The question is this. At which strain along [010] under uniaxial stress does the volume per atom of IrMo (Pmma) reach 14.661 Å³, within 0.020 Å³? We answer it with calculations using r2SCAN in VASP. Not every setting can be computed. The runs are limited to -2, -1, 0, +1 and +2 %.

At -1 %, the starting point, the value comes out as 14.704 Å³. Here the result is too high. Since stretching a crystal usually gives it more volume, we can tell where to look rather than guess. The next run uses -2 %, and it yields 14.616 Å³. We have now tried -2 % and -1 %, which sit next to each other among the settings. Their results lie on either side of 14.661 Å³, but neither is close enough. The best we can report is -1 %, with 14.704 Å³. A straight line between the two points meets the target at roughly -1.5 %.